Searching crystals that contain aluminium for a crystal with a given formation energy

The search covers 14 crystals that contain aluminium and stops at one whose formation energy is −2.79 eV/atom, within 0.10 eV/atom. Calculations use LAK in VASP, one candidate per run. Values of the volume per atom, known from earlier calculations, are available for every candidate:

```
candidate,structure,volume per atom (Å³)
Al2O3,R3m,9.113
Al4P3N,Pm-3m,14.268
ScAlGaInO6,R3,10.684
Al3BAs2P2,Pm,19.608
AlInSbP,P3m1,28.614
TiNb2AlC2,P6_3/mmc,13.473
AlCu,CsCl type,13.296
LaAlO3,R-3c,11.140
Al2AsP,P-6m2,17.081
Al6P5N,P31m,18.586
Ti3AlC,Pm-3m,14.867
Al2Ni,P-62m,13.310
NbAl10W,P312,15.639
LaYAl2O6,P4/mmm,10.622
```

In crystals that contain aluminium, the formation energy is mostly higher when the volume per atom is larger, as earlier results show. The search uses this trend to pick candidates.

1. The first candidate is Al2O3, with a formation energy of −3.24 eV/atom.
2. Too low. The next candidate, ScAlGaInO6, has a larger volume per atom of 10.684 Å³ and gives −2.80 eV/atom.

The value meets the target −2.79 eV/atom within the tolerance, so this crystal is the result of the search.